Calculations with SevenNet-0+D3(BJ) in SevenNet, carried out for one candidate at a time, are used to find which of 13 crystals that contain gallium has an elastic constant C11 of 111.43 GPa within 8.00 GPa.

The table below lists the volume per atom of each candidate, taken from earlier calculations.

| candidate | structure | volume per atom (Å³) |
|---|---|---|
| GaInBi2O6 | P-6m2 | 14.55 |
| AlGaIn2Se6 | P-6m2 | 24.47 |
| Ga4Te2SeS | P3m1 | 26.19 |
| Ga2InBiO6 | P-3m1 | 12.62 |
| GaIn3Se3S | P3m1 | 27.49 |
| GaInSe2 | P-6m2 | 27.31 |
| ScAl2GaO6 | R3 | 9.56 |
| Al2GaInO6 | P-6m2 | 10.99 |
| ZnGaTlO4 | R3m | 12.57 |
| GaInN2 | P3m1 | 13.58 |
| Al4GaSb2P3 | R3m | 23.21 |
| Al2GaIn4P7 | R3m | 23.10 |
| Ga4TeSeS2 | R3m | 24.03 |

Earlier calculations on crystals that contain gallium indicate that volume per atom and elastic constant C11 mostly move in opposite directions: a larger volume per atom usually accompanies a lower elastic constant C11. The candidates are chosen accordingly.

1. The initial calculation, for Ga4TeSeS2, yields 54.52 GPa.
2. As the result falls short of the target, the next candidate has a smaller volume per atom. This is Al2GaIn4P7, at 23.10 Å³, which gives 110.43 GPa.

The result matches the target of 111.43 GPa within the tolerance, so this is the crystal that was looked for.